Using GPAW with HSE06@PBE, we change the biaxial strain in its plane for ZrSn2S6 (single layer) until its minimum direct gap lies within 0.01 eV of 2.29 eV. All crystal structures had been relaxed with PBE before these calculations. Only -1, -0.5, 0, +0.5 and +1 % are available as settings for the runs.

The run at +1 % comes first and returns 2.26 eV.

Since the first run, at an extreme setting, came out too low, the search can only move in one direction. 0 % is next and yields 2.33 eV.

A straight line through the last two runs reaches the target near +0.57 %. The nearest available setting is +0.5 %, which gives 2.29 eV.

The result is close enough to 2.29 eV, and the search ends here.